I sought the strain along [010] under uniaxial stress at which the phonon-limited electron mobility at 300 K across the stress of SiC (Imm2) comes to 1593.69 cm²/(V s) with a tolerance of 4.00 cm²/(V s), running PBEsol calculations in Quantum ESPRESSO at several settings. For the mobility, the bands were fitted to HSE06 in VASP, and the electron–phonon couplings come from a GGA in Quantum ESPRESSO. Calculations are available only at the following settings: -1.5, -0.75, 0, +0.75 and +1.5 %.

At 0 %, the starting point, the result is 1621.23 cm²/(V s). The result exceeds the target. To learn which way to proceed, I ran a second calculation at −1.5 %, with the result 1670.26 cm²/(V s). On a linear estimate from the last two runs, the target lies at about +0.84 %. The next run was therefore at +0.75 %, which is as close as the settings allow, and it gives 1606.63 cm²/(V s). From the last two runs, a linear estimate puts the target at roughly +1.21 %. At +1.5 %, the nearest available setting, the result is 1594.19 cm²/(V s). With this result inside the tolerance, no further runs are needed. The search took four runs.

The following table gathers the runs described above in the order in which they were made.

<table>
<tr><th>strain (%)</th><th>phonon-limited electron mobility at 300 K across the stress (cm²/(V s))</th></tr>
<tr><td>0</td><td>1621.23</td></tr>
<tr><td>−1.5</td><td>1670.26</td></tr>
<tr><td>0.75</td><td>1606.63</td></tr>
<tr><td>1.5</td><td>1594.19</td></tr>
</table>